The aim here is to find which of 13 crystals that contain lutetium has a mean nearest-neighbour distance of 1.93 Å within 0.05 Å, calculating the mean nearest-neighbour distance with PBEsol in VASP for one candidate at a time.

Known values of the mean atomic mass for all candidates are collected in the following table.

\begin{tabular}{lrr}
\hline
candidate & structure & mean atomic mass (u) \\
\hline
LuYMg6 & P4/mmm & 51 \\
LuAgO2 & R-3m & 79 \\
LuMgCuAs2 & P3m1 & 83 \\
LuMn2AlAs & I4mm & 77 \\
Lu4Sb2AsP & P2/m & 131 \\
Li2LuBiS4 & C2/m & 66 \\
LuBO3 & R-3c & 47 \\
LuZrN2 & R-3m & 74 \\
LuN & P4/nmm & 94 \\
Lu3GaO6 & R3 & 69 \\
NaLuCo4O8 & F-43m & 40 \\
Lu3YMg2 & C2 & 110 \\
LuInAu2 & Heusler & 171 \\
\hline
\end{tabular}

Among crystals that contain lutetium, a higher mean atomic mass has mostly gone along with a larger mean nearest-neighbour distance in earlier results, which served as a guide in this search.

Starting with Lu3YMg2, the calculation yields 3.31 Å. The value is too high, which points to a crystal with a lower mean atomic mass, and NaLuCo4O8, whose mean atomic mass is 40 u, yields 1.93 Å. This is the crystal the search was looking for, so no further candidates were examined.